At which share of Pb replaced by Hg does the Poisson's ratio of PbTe (rock salt) come to 0.339, within 0.004? This is determined with r2SCAN in VASP 6.6.1. No settings other than 0, 25, 50 and 75 % were considered in the runs.

The first calculation, at 25 %, results in 0.289.

The value is too low. Since one run does not show which way to go, a second run is made at 75 %, giving 0.346.

Between 25 % and 75 % the target must be crossed, so 50 % is calculated next and gives 0.337.

This is within the tolerance, and the search is ended.

For reference, the runs are collected below in chronological order.

```
share replaced (%)  Poisson's ratio
25                            0.289
75                            0.346
50                            0.337
```